For WMoSe2S2 (P3m1), the aim is a density of 7.618 g/cm³ within 0.030 g/cm³. The biaxial strain in the (0001) plane is varied, and each setting is calculated with r2SCAN+D3(BJ) in the unnamed code. Only the settings -4.5, -3, -1.5 and 0 % were available for the runs.

A first calculation at 0 % gives a value of 7.262 g/cm³.
Because stretching a crystal usually lowers its density, a result that is too low tells us which side of the range to try next. We therefore choose −3 % and obtain 7.624 g/cm³.
This lies within the tolerance, which completes the search.